The aim was a volume per atom of 14.801 Å³ for Al5Ir (R-3c), with a tolerance of 0.020 Å³, reached by varying the biaxial strain in the (0001) plane. All runs were done in Quantum ESPRESSO 7.5 at the PBEsol level. Runs were available for -1.6, -0.8, 0, +0.8 and +1.6 %, and only for these.

The search began at 0 %, which gave 14.907 Å³. The value so far was too high. Because stretching a crystal usually gives it more volume, the next run used −0.8 %, which gave 14.794 Å³. With this the target of 14.801 Å³ was met within the tolerance, and the search stopped.